Using VASP 6.6.1 at the PBE level, I search for the share of As replaced by P that brings the Debye temperature of GaAs (zinc blende) to 372.94 K, with a tolerance of 5.00 K. Calculations were feasible at 0, 25, 50, 75 and 100 % and at no other setting.

My first run, at 100 %, gives 431.35 K.

I began at an extreme of the setting range and obtained a value above the target. That left settings on one side only, and I continued with 75 %, which yielded 397.32 K.

From a linear estimate based on the last two runs, I expect the target near 57 %. I run the closest available setting, 50 %, and obtain 370.04 K.

This matches the target of 372.94 K within the tolerance, so I stopped the search after three runs.